15 silicon-doped crystals that contain phosphorus are candidates. Goal: substitution energy 1.28 eV within 0.08 eV. The substitution energy of each is computed in turn with SevenNet-l3i5 in SevenNet.

For each candidate, the change in volume per atom is already available from earlier calculations. Values are listed below.

\begin{tabular}{lrrr}
\hline
candidate & crystal structure & defect & change in volume (\%) \\
\hline
AlGaInP3 & P3m1 & Si-doped, cell of 36 atoms & -0.562 \\
CuAg2PSe4 & I-4 & Si-doped, cell of 40 atoms & 0.144 \\
Ga4SbAsP2 & Amm2 & Si-doped, cell of 32 atoms & -0.134 \\
GaInP2 & Pmn2\_1 & Si-doped, −2.25\% biaxial strain in the (001) plane, cell of 32 atoms & -0.300 \\
Al2SbP & P-4m2 & Si-doped, cell of 32 atoms & -1.459 \\
Li2Zn2AsP & R3m & Si-doped, +1.2\% biaxial strain in the (0001) plane, cell of 24 atoms & 0.633 \\
Al2Ga4As3P3 & Pm & Si-doped, cell of 24 atoms & 1.251 \\
BPO4 & I-4 & Si-doped, cell of 30 atoms & 2.640 \\
AlGa5PN5 & R3 & Si-doped, cell of 24 atoms & -0.841 \\
AlInSbP & Cm & Si-doped, cell of 24 atoms & -0.397 \\
Al4Ga2As5P & P3m1 & Si-doped, cell of 36 atoms & 0.212 \\
BaCu2AsP & I4mm & Si-doped, cell of 25 atoms & -2.319 \\
GaInAsP & Cm & Si-doped, cell of 32 atoms & 0.723 \\
Ga5BP6 & P3m1 & Si-doped, cell of 36 atoms & 0.550 \\
BP & wurtzite & Si-doped, cell of 36 atoms & 0.328 \\
\hline
\end{tabular}

Earlier results for silicon-doped crystals that contain phosphorus show that those with a larger change in volume per atom mostly have a higher substitution energy. This guides the choice of candidates.

The search begins with Si-doped BP, which gives 1.07 eV. Below target. Si-doped Li2Zn2AsP, whose change in volume per atom is larger at 0.633 %, gives 1.35 eV. This meets the target. Result: Si-doped Li2Zn2AsP, 1.35 eV, after two runs.